Candidate search for a specified surface energy among films with (010) faces

This search looked for a crystal among 15 films with (010) faces whose surface energy was 2.2 J/m² to within 0.1 J/m². Each candidate was calculated separately with r2SCAN in VASP 6.6.1. The following values of mean nearest-neighbour distance, one per candidate, came from earlier calculations.

<table>
<tr><th>candidate</th><th>crystal structure</th><th>film</th><th>mean nearest-neighbour distance (Å)</th></tr>
<tr><td>In3SbAsP(010)</td><td>Cm</td><td>8.7 Å</td><td>2.60</td></tr>
<tr><td>ZrGeO4(010)</td><td>Cmmm</td><td>6.7 Å</td><td>1.90</td></tr>
<tr><td>CaCl2(010)</td><td>Pnnm</td><td>12.8 Å</td><td>2.71</td></tr>
<tr><td>AlIn2As2P(010)</td><td>Imm2</td><td>18.7 Å</td><td>2.49</td></tr>
<tr><td>NbW(010)</td><td>Cmme</td><td>9.1 Å</td><td>2.74</td></tr>
<tr><td>CoNiSiGe(010)</td><td>Pmc2_1</td><td>5.8 Å</td><td>2.24</td></tr>
<tr><td>ZrTiSi4(010)</td><td>P-1</td><td>10.0 Å</td><td>2.47</td></tr>
<tr><td>GaIn2Sb3(010)</td><td>Imm2</td><td>20.3 Å</td><td>2.73</td></tr>
<tr><td>GeSnTe2(010)</td><td>Cm</td><td>10.7 Å</td><td>2.80</td></tr>
<tr><td>ZrTiO4(010)</td><td>P2_1/m</td><td>7.7 Å</td><td>1.86</td></tr>
<tr><td>HfCoNiSi2(010)</td><td>C2/m</td><td>7.4 Å</td><td>2.32</td></tr>
<tr><td>NiSi(010)</td><td>Pmmn</td><td>9.8 Å</td><td>2.30</td></tr>
<tr><td>PdGe(010)</td><td>Pnma</td><td>3.6 Å</td><td>2.51</td></tr>
<tr><td>Pb5Se2S3(010)</td><td>Immm</td><td>9.2 Å</td><td>2.93</td></tr>
<tr><td>NiPdGe2(010)</td><td>Pmc2_1</td><td>12.0 Å</td><td>2.40</td></tr>
</table>

Candidates were picked using a trend seen in earlier results for films with (010) faces, where those with a larger mean nearest-neighbour distance mostly showed a lower surface energy.

The first candidate was NiPdGe2(010), with a surface energy of 1.6 J/m². Since the last result fell short of the target, CoNiSiGe(010) was tried next, as its mean nearest-neighbour distance of 2.24 Å was smaller. It gave 2.2 J/m². This crystal was accepted as the one sought, which ended the search.